For GaInO3 (Cm), a minimum direct gap of 1.227 eV is targeted, with a tolerance of 0.008 eV. The strain along [001] under uniaxial stress is varied, and each setting is calculated with PBEsol in VASP. The calculations are available only at the following settings: -1.6, -0.8, 0, +0.8 and +1.6 %.

A first calculation is made at 0 %. It yields 1.251 eV.

The result lies above the target. To find the direction, a second run follows at +0.8 %, giving 1.210 eV.

The settings 0 % and +0.8 % are adjacent in the available range. The target, 1.227 eV, falls between their results. Neither result is within the tolerance, so no setting meets the target. The nearest result comes from +0.8 % and is 1.210 eV. Linear interpolation between the two places the target at about +0.47 %.